Which of 13 crystals that contain selenium has a maximum zone-centre phonon frequency without LO shift of 314.2 cm⁻¹, within 7.0 cm⁻¹? Candidates are calculated one after another with PET-OMAD-S+D3(BJ), run in UPET 0.3.1.

The candidates and their volume per atom, taken from earlier calculations:

| candidate | structure | volume per atom (Å³) |
|---|---|---|
| Zn5Te3Se2 | I-4m2 | 24.80 |
| W3MoSe2S6 | Cm | 17.03 |
| MgZn5Se6 | Pmm2 | 22.23 |
| MgCd5Se6 | P3m1 | 26.93 |
| Mo4Te3Se2S3 | Pm | 19.41 |
| Zn4Te3Se | Pmm2 | 25.57 |
| MoTeSe | Cm | 20.81 |
| Zn6TeSe3S2 | P3m1 | 21.47 |
| ZnCd3Se4 | Cm | 25.77 |
| GaCuSe2 | I-42d | 20.78 |
| Zn2Cd4Se3S3 | P3m1 | 23.72 |
| W2Te3Se | P3m1 | 21.92 |
| NaTaSeS | P-6m2 | 17.73 |

Previous results for crystals that contain selenium indicate that a larger volume per atom mostly comes with a lower maximum zone-centre phonon frequency without LO shift. Candidates were chosen with this in mind.

1. The first candidate is Zn5Te3Se2, with a maximum zone-centre phonon frequency without LO shift of 227.8 cm⁻¹.
2. Below target, so the next candidate has a smaller volume per atom: MoTeSe at 20.81 Å³, giving 326.0 cm⁻¹.
3. A linear estimate from the last two results places the target near a volume per atom of 21.29 Å³. The closest remaining candidate, Zn6TeSe3S2 at 21.47 Å³, gives 337.0 cm⁻¹.
4. The rule of thumb fails for Zn6TeSe3S2: its result lies further from the target. The volume per atom therefore does not decide alone. More candidates follow. Since the last value exceeds the target, a candidate with a larger volume per atom is chosen. MgZn5Se6 (22.23 Å³) gives 315.7 cm⁻¹.

The target of 314.2 cm⁻¹ is met by this crystal. The search is complete after four runs.